## Biaxial strain in the (111) plane as a control on the volume per atom of Ni2SiO4 (spinel)

The aim is to find the biaxial strain in the (111) plane at which Ni2SiO4 (spinel) attains a volume per atom of 9.39 Å³, to within 0.02 Å³. Calculations with PBEsol in VASP provide the answer. Only the settings -2.4, -1.2, 0, +1.2 and +2.4 % enter the calculations, so the answer must come from among them.

The search starts at +1.2 %, where the result is 9.33 Å³.
The search now has a value that is too low. Because stretching a crystal usually gives it more volume, it turns to +2.4 %, and this run produces 9.44 Å³.
The search ends without a match. Settings +1.2 % and +2.4 % bracket the target of 9.39 Å³, yet both miss it by more than the tolerance. The nearer result belongs to +2.4 %, at 9.44 Å³, and a straight line through the two results crosses the target at about +1.9 %.